Adjusting share of Al replaced by In to reach a target volume per atom for AlNi (CsCl type)

The question is which share of Al replaced by In brings the volume per atom of AlNi (CsCl type) to 11.77 Å³, within 0.20 Å³. It is answered by PBEsol calculations carried out with VASP. Runs are available at 0, 33.3, 66.7 and 100 % and at no intermediate or further settings.

A first run at 66.7 % results in 13.93 Å³. This is too high. Since one run does not show which direction to go, a second run is made at 33.3 %. It gives 12.89 Å³. The last step did not go far enough, although the direction was correct. The run at 0 % gives 11.73 Å³. This meets the target within the tolerance. The search stops here, with three runs made in total. An interpolation between the runs gives about 1.1 % for exactly 11.77 Å³.